# Search among crystals that contain niobium for a crystal with the wanted mean nearest-neighbour distance

This search goes through 15 crystals that contain niobium one at a time, calculating the mean nearest-neighbour distance with PBE+D3(BJ) in GPAW, until one reaches 1.74 Å within 0.01 Å. The mean atomic mass is available for all the candidates, as follows.

\begin{tabular}{lr}
\hline
candidate & mean atomic mass (u) \\
\hline
Nb2Bi2TeSe7 (Pm) & 107.0 \\
NbWSe2S2 (P-6m2) & 83.1 \\
Ti2NbSnS8 (P-1) & 47.0 \\
NbMo3SeS7 (P3m1) & 57.0 \\
ScNbSe4 (P-6m2) & 75.6 \\
TaNbW2SeS7 (Pm) & 78.7 \\
NbWMo2Te8 (Pm) & 124.1 \\
NbSnSeS3 (Pm) & 64.5 \\
NbWP2Cl2 (P-6m2) & 68.3 \\
NbSbAs2F2 (P-6m2) & 67.1 \\
NbInS4 (P-6m2) & 56.0 \\
NbSbSe4 (P2/m) & 88.4 \\
NbSbH8 (C2/m) & 22.3 \\
NbWTeS3 (P-6m2) & 83.4 \\
NbReS4 (P-3m1) & 67.9 \\
\hline
\end{tabular}

Earlier results for crystals that contain niobium show that those with a higher mean atomic mass mostly have a larger mean nearest-neighbour distance, which guides the choice here. The first candidate is NbSnSeS3, and its mean nearest-neighbour distance comes out as 2.50 Å. That is too high, so a crystal with a lower mean atomic mass is next: NbSbH8, whose mean atomic mass is 22.3 u. It gives 1.74 Å. That matches the target of 1.74 Å. Search closed after two runs.